Here I looked for the biaxial strain in the (0001) plane that gives NaSn2As2 (R-3m) a volume per atom of 24.947 Å³, allowing a deviation of 0.050 Å³. All runs used PBEsol in VASP 6.6.1. Keep in mind that we can only run the calculations at -1.5, -0.75, 0, +0.75 and +1.5 %, so the answer has to be one of those settings.

A first run at -0.75 % gives 25.210 Å³.

The current result is too high, and stretching a crystal usually gives it more volume. Putting those two together, the next setting to try was -1.5 %. It gave 24.948 Å³. That is close enough to 24.947 Å³, so no further runs were needed.